# Control of the lattice parameter a of Sb2PI (P3m1) through the pressure

The question here is at which pressure the lattice parameter a of Sb2PI (P3m1) reaches 3.7935 Å, within 0.0080 Å. I answered it with PBE+D3(BJ) calculations in the unnamed code. Only a fixed set of settings could be run, namely 0, 1.5, 3, 4.5 and 6 GPa.

A first run at 3 GPa resulted in 3.8686 Å.

The last result was too high, and because pressure usually shortens the lattice parameters, the following run used 6 GPa. It returned 3.7938 Å.

This falls within the tolerance, and the search was complete.